This search looks for the pressure that brings the change in volume per atom of Sb2Te3 (C2/m) to −4.2 %. A deviation of up to 0.2 % is accepted. All runs use PBE+D3(BJ) in CP2K. Only the settings 0.5, 1, 1.5 and 2 GPa were available for the runs.

At 0.5 GPa, the calculation yields −1.6 %. Since the first setting lies at one end of the range, a result that is too high leaves only one side open. The search moves to 1 GPa. This run gives −3.0 %. Fitting a straight line to the last two runs points to about 1.43 GPa. We take 1.5 GPa as the nearest option. The result is −4.3 %. The tolerance is met, and the search stops after three runs.